For 13 films that contain indium, the electron affinity is computed one by one with r2SCAN using GPAW 26.7.0, until a value of 2.50 eV within 0.08 eV is found. Earlier calculations have given the band gap for every candidate. These values are collected below.

```
candidate,crystal structure,film,band gap (eV)
Sc3InN4(100),I4/mmm,4.5 Å,1.66
ScInN2(010),Pmmn,9.2 Å,1.73
RbInTe2(101),I4/mcm,5.6 Å,2.25
Al2InSbAs2(100),Imm2,8.4 Å,1.17
In3AsP2(010),Imm2,18.9 Å,1.00
AlInAs2(11-20),R3m,8.4 Å,1.56
InSb(110),zinc blende,6.9 Å,0.45
GaIn2Sb2As(11-20),P3m1,8.8 Å,1.00
GaInSb2(11-20),R3m,4.5 Å,1.29
InP(11-20),wurtzite,8.4 Å,1.84
AlInO3(10-10),P6_3/mmc,5.7 Å,2.11
InN(110),zinc blende,8.8 Å,0.59
AlIn2SbP2(010),Imm2,10.7 Å,0.68
```

In earlier results for films that contain indium, the band gap and the electron affinity mostly change in opposite directions: a larger band gap is accompanied by a smaller electron affinity. The choice of candidates follows this trend. The first crystal calculated is AlInAs2(11-20), with an electron affinity of 3.89 eV. Too high a value calls for a larger band gap, and RbInTe2(101), with 2.25 eV, is calculated next, yielding 2.45 eV. The target, 2.50 eV, is met by this crystal, which is therefore the one sought.